Among 12 crystals that contain chromium I want to find one with an effective hole mass of 4.574 mₑ, within 0.200 mₑ. The effective hole mass is computed with r2SCAN in VASP for one candidate after another.

I start from the band gap of the candidates, which is known from earlier calculations:

| candidate | band gap (eV) |
|---|---|
| YCrO3 (Pnma) | 2.03 |
| LaCrS3 (R-3c) | 0.72 |
| Cr4Se3S3 (R3) | 0.39 |
| CrAg2O4 (Cmcm) | 1.10 |
| CaCrO4 (I4_1/amd) | 2.39 |
| Cr4CdCoO8 (F-43m) | 1.72 |
| CrSi2 (P6_422) | 0.58 |
| Na2CrO4 (Cmcm) | 2.89 |
| CrPO4 (Cmcm) | 1.74 |
| Cr2CdS4 (spinel) | 1.28 |
| CrAsO4 (Cmcm) | 1.44 |
| LiCrO2 (R-3m) | 2.19 |

Among crystals that contain chromium, a larger band gap has mostly gone with a larger effective hole mass in earlier results, so I let that steer the search.

I start with Cr4Se3S3, whose effective hole mass comes out at 0.379 mₑ.

Too low, then. I move to CaCrO4, whose band gap is larger at 2.39 eV, and get 4.654 mₑ.

That meets the target 4.574 mₑ within the tolerance, so the search ends with this crystal.